Out of 14 crystals of two elements, which one has a volume per atom of 18.764 Å³ within 0.800 Å³? Candidates are calculated one at a time with rSCAN in GPAW to answer this.

For all candidates the mean atomic mass is known in advance, as shown in the following table.

```
candidate    structure  mean atomic mass (u)
TlCl         rock salt                119.91
TiIn            P4/mmm                 81.34
MgO          rock salt                 20.15
TiAl            P4/mmm                 37.42
Al2Ni            P-3m1                 37.55
LaHg         CsCl type                169.75
MgSe         rock salt                 51.64
AuPt         CsCl type                196.03
Li3P             Fm-3m                 12.95
CuSn2         fluorite                100.32
AgPb3            Fm-3m                182.37
ZnO          rock salt                 40.69
SnC        zinc blende                 65.36
InTe         rock salt                121.21
```

Since earlier results for crystals of two elements show that a higher mean atomic mass mostly comes with a larger volume per atom, that relation is used to decide which candidate to try.

1. The search begins with TlCl, for which the volume per atom is 32.898 Å³.
2. The result is too high, so a crystal whose mean atomic mass is lower comes next. That is Li3P (12.95 u), which gives 13.141 Å³.
3. A straight line through the last two results puts the target at a mean atomic mass of about 43.39 u. Of the remaining candidates, ZnO comes closest at 40.69 u, and it gives 9.690 Å³.
4. This is a step away from the target for ZnO, which the rule of thumb did not predict, so the mean atomic mass is not the whole story. The search continues with the remaining candidates. Being too low, this calls for a candidate with a mean atomic mass that is higher. TiIn, at 81.34 u, gives 18.815 Å³.

This crystal fits the requirement, so no further candidates need to be checked.